Calculations at the LC-ωPBE level in VASP are used here to find at which pressure the minimum direct gap of SrSnO3 (Imma) equals 9.17 eV, within 0.04 eV. All structures come from an earlier relaxation with HSE06. For now, the runs are limited to the settings 0, 2.5, 5, 7.5 and 10 GPa.

Starting at 10 GPa, the calculation gives 9.78 eV. Starting from an end setting gave a result that is too high. The search therefore proceeds in the one direction left open, to 7.5 GPa, where the result is 9.61 eV. From the last two runs, a straight line puts the target at about 1.0 GPa. Closest to that is 0 GPa, with a result of 9.04 eV. Following a linear estimate from the last two results, the target lies near 1.7 GPa, so the next run is at 2.5 GPa. It gives 9.25 eV. At this point the search stops with no setting inside the tolerance. For the neighbours 0 GPa and 2.5 GPa the results enclose 9.17 eV, and the nearer one is 2.5 GPa, with 9.25 eV. Drawing a straight line between the two results gives about 1.5 GPa for the target.